This section looks for the biaxial strain in the (001) plane that brings the strain normal to the plane of HfTiAl4O10 (Amm2) to -0.64 % within 0.20 %. Each run is an r2SCAN calculation in VASP 6.6.1. Runs can only be done at the following settings: -2.4, -1.2, +1.2 and +2.4 %.

The first run, at -1.2 %, gives 0.91 %. It helps to remember that a crystal that is stretched in a plane usually gets thinner across it. Our value is too high, so +2.4 % is the next setting on the right side, and it gives -1.50 %. Fitting a straight line to the last two points gives about +1.1 %. The closest setting we can use is +1.2 %, with a result of -0.76 %. The result lies within the tolerance, which completes the search.